Goal: find the biaxial strain in its plane at which the ionisation energy of LaBiS2O (single layer) is 5.216 eV, give or take 0.010 eV. The calculations are done with PBE in VASP. Runs can only be done at the following settings: -1.6, -0.8, 0, +0.8 and +1.6 %.

Starting at 0 %, we get 5.274 eV.

The value is too high, but one run does not show the direction. We try −0.8 % next and get 5.221 eV.

This falls inside the tolerance, so the search is finished.